**Ni3Sn4 (C2/m): pressure needed for a chosen lattice parameter a**

This search looks for the pressure that brings the lattice parameter a of Ni3Sn4 (C2/m) to 11.620 Å, within 0.030 Å, using PBEsol in VASP. We can run at 0, 5, 10, 15 and 20 GPa, nothing in between.

A first calculation at 0 GPa yields 12.117 Å. Pressure usually shortens the lattice parameters. With the current value too high, that points to 5 GPa, which gives 11.952 Å.

Drawing a straight line through the last two results puts the target near 15.1 GPa. Next run at 15 GPa, the nearest available, gives 11.701 Å. By a straight line through the last two points, the target lies at about 18.2 GPa. The run at 20 GPa, the closest setting available, gives 11.600 Å. This is within the tolerance, so the search ends.